**Which pressure puts the mean nearest-neighbour distance of AlAs (zinc blende) where I want it**

Goal: a mean nearest-neighbour distance of 2.406 Å for AlAs (zinc blende), within 0.003 Å, by tuning the pressure. Calculations: PET-MAD-S 1.6+D3(BJ) in UPET 0.3.1. Runs are possible at 0, 2, 4 and 6 GPa and at no other setting.

Run 1 at 2 GPa: 2.426 Å. Result is too high. From physics, pressure usually brings the atoms closer together. Next I ran 6 GPa, and it gave 2.389 Å. Drawing a straight line through the last two points puts the target near 4.2 GPa. At 4 GPa, the nearest available, the result is 2.407 Å. This one is within tolerance: 2.407 Å at 4 GPa, after three runs.